The aim is to find the pressure giving PbTiO3 (P4mm) a lattice parameter c of 3.98 Å, accurate to 0.03 Å. Each run is a PET-MAD-S 1.6 calculation in UPET. Any answer must be taken from the settings that can actually be run, which are 0, 4, 8 and 16 GPa.

A first calculation at 0 GPa yields 4.38 Å. The current value is too high. It is known that pressure usually shortens the lattice parameters, so 8 GPa is the sensible next step. The run at 8 GPa gives 3.97 Å.

The result lies within the tolerance, which ends the search after two runs. Interpolated between the runs, the setting for exactly 3.98 Å is about 7.80 GPa.